Among 11 films with (11-20) faces, one with an electron affinity within 0.05 eV of 3.66 eV is sought. Calculations with PBEsol in VASP 6.6.1 are run for one candidate at a time. For the crystal structures, a prior relaxation with PBE was used.

The table below lists the band gap of each candidate, taken from earlier calculations.

```
candidate           crystal structure    film  band gap (eV)
ZnBe3Te2S2(11-20)                 R3m   9.6 Å          1.714
ZnCdSeS(11-20)                   P3m1   4.1 Å          2.498
B2PN(11-20)                      P3m1   8.7 Å          0.781
Al2PN(11-20)                      R3m   8.7 Å          0.706
B2SbAs(11-20)                    P3m1   3.6 Å          0.902
ZnGeN2(11-20)                     R3m   9.7 Å          0.282
Al2Ga2SbAs3(11-20)                R3m  10.4 Å          0.600
ZnTe(11-20)                  wurtzite   6.5 Å          2.006
Si2GeC(11-20)                     R3m   3.4 Å          0.577
Al2Ga3P5(11-20)                   R3m   7.8 Å          1.264
BaSb2O6(11-20)                  P-31m  10.8 Å          2.119
```

Earlier results for films with (11-20) faces show that those with a larger band gap mostly have a smaller electron affinity. This guides the choice of candidates. The search begins with Al2Ga2SbAs3(11-20), which gives 4.35 eV. Since the value is above the target, a candidate with a larger band gap is chosen: ZnTe(11-20), at 2.006 eV. Its result is 3.52 eV. A linear estimate from the last two results gives a band gap of about 1.769 eV. With 1.714 eV, ZnBe3Te2S2(11-20) is the closest of the remaining crystals, and it yields 3.70 eV. Here the search is complete. This is the crystal that matches 3.66 eV.